### Finding the biaxial strain in the (0001) plane that gives MgZnSn2O6 (R3) a set mean nearest-neighbour distance

Using SIESTA 5.4.2 with PBE+D3, we change the biaxial strain in the (0001) plane for MgZnSn2O6 (R3) until its mean nearest-neighbour distance lies within 0.01 Å of 2.11 Å. You can run the calculation at 0, +1.2, +2.4 and +3.6 %, but at no other setting.

The first run, at 0 %, gives 2.07 Å.
The current result is too low. Because stretching a crystal usually moves its atoms apart, the step goes to +1.2 %. It gives 2.08 Å.
Right direction, too small a step. The next run is further on, at +2.4 %, and gives 2.09 Å.
The change helped but was not enough. At +3.6 %, further along, the result is 2.11 Å.
The result is close enough to 2.11 Å, and the search ends here.